At which share of Mg replaced by Ca does the lattice parameter a of MgTe2 (Pa-3) reach 7.58 Å, within 0.02 Å? This is determined by calculations with SevenNet-0 in SevenNet. Runs are possible only at the following settings: 0, 25, 75 and 100 %.

Starting at 75 %, a value of 7.46 Å is found. Too low, but one run does not show which way to go. At 0 %, 7.12 Å is obtained.

Since the last step was in the wrong direction, the next run is at 100 %: 7.58 Å. This falls within the tolerance, so no further settings were tried.